Adjusting biaxial strain in the (0001) plane to reach a set band gap for Zn2TeSe (R3m)

At which biaxial strain in the (0001) plane does the band gap of Zn2TeSe (R3m) come to 0.701 eV, within 0.006 eV? This is determined by calculations with AM05 in SIESTA. The crystal structures were relaxed with PBEsol beforehand. Calculations are restricted to the settings -2.4, -1.2, 0, +1.2 and +2.4 %.

A first run at +2.4 % gives a value of 0.717 eV.

With +1.2 %, the next run gives 0.702 eV. This follows from the first run, which used the outermost setting and returned a value that was too high, so only one side of the range was left to search. This agrees with the target within tolerance, which ends the search.